Which strain along [11-20] under uniaxial stress brings the transverse strain of Ga2PN (P3m1) to -0.18 %, give or take 0.04 %? The calculations below, done with PBE in VASP 6.6.1, settle it. Settings other than -1.5, -0.75, +0.75 and +1.5 % could not be run, so only those values are covered.

First try: -0.75 %, which gives 0.19 %.

Given that a crystal that is stretched in one direction usually shrinks across it and that the result is too high, +0.75 % is next. That run returned -0.19 %. With that, the target is met within tolerance and no further runs are needed.